Hf2TiNbC4 (C2/m): determination of the biaxial strain in the (100) plane required for a specified strain normal to the plane

This memo sets out a search for the biaxial strain in the (100) plane giving Hf2TiNbC4 (C2/m) a strain normal to the plane of -0.538 % within 0.080 %, using r2SCAN calculations in the unnamed plane-wave code. Calculations can only be run at the following settings: -1.6, -0.8, +0.8 and +1.6 %.

The initial run was made at +0.8 % and gave -0.399 %.
The value so far is too high. Since a crystal that is stretched in a plane usually gets thinner across it, the next setting is +1.6 %, on the side this indicates. It gives -0.797 %.
The bracketing settings +0.8 % and +1.6 % are neighbours, and neither brings the result within tolerance of the target, which is -0.538 %. Of the two, +0.8 % is closer, at -0.399 %. A linear fit between them meets the target at approximately +1.08 %.